We want the biaxial strain in the (0001) plane at which MoSi2C3 (P3m1) has a mean nearest-neighbour distance of 1.9354 Å. A tolerance of 0.0008 Å is allowed. The runs use WC in SIESTA. The available settings are 0, +0.5, +1 and +1.5 %. No other values can be run.

Starting at +1 % gives 1.9309 Å.

So far the value is too low. Physics helps here: stretching a crystal usually moves its atoms apart. The next run therefore uses +1.5 % and gives 1.9355 Å.

This meets the target of 1.9354 Å. The search took two runs.